Here the search runs over crystals, not settings: 11 crystals that contain zirconium, each calculated in turn with PBEsol in GPAW, until one has an effective hole mass of 0.66 mₑ within 0.06 mₑ. We start from the band gap values of the candidates, which come from earlier calculations:

```
candidate              band gap (eV)
KLaZr2O6 (Amm2)                3.185
ZrTi3SO7 (Cm)                  1.820
ZrTiSn2O6 (I4mm)               1.398
Zr2HfPb3O9 (P3m1)              2.981
MgZrTa2O8 (P2)                 3.813
Sr2ZrTiO6 (Fm-3m)              2.443
ZrCoBi (half-Heusler)          1.014
ZrO2 (Pca2_1)                  3.837
ZrTiGe2O6 (P4mm)               1.469
ZrSnPb2O6 (I4mm)               2.264
ZrZnCu2Se3S (P1)               0.839
```

Earlier results show a rule for crystals that contain zirconium: if the band gap is larger, the effective hole mass is mostly larger too. The choice follows this rule.

We start with MgZrTa2O8. Its effective hole mass comes out as 2.14 mₑ.

That is too high, so the next crystal should have a smaller band gap: ZrTiSn2O6, with 1.398 eV. It gives 0.47 mₑ.

A straight line through the last two results puts the target at a band gap of about 1.673 eV. Of the crystals left, ZrTi3SO7 (1.820 eV) comes nearest, and it gives 2.28 mₑ.

The last two results give a linear estimate of about 1.442 eV for the band gap. Of the remaining crystals, ZrTiGe2O6, at 1.469 eV, is nearest, and it gives 0.63 mₑ.

That matches 0.66 mₑ closely enough, and we have found our crystal.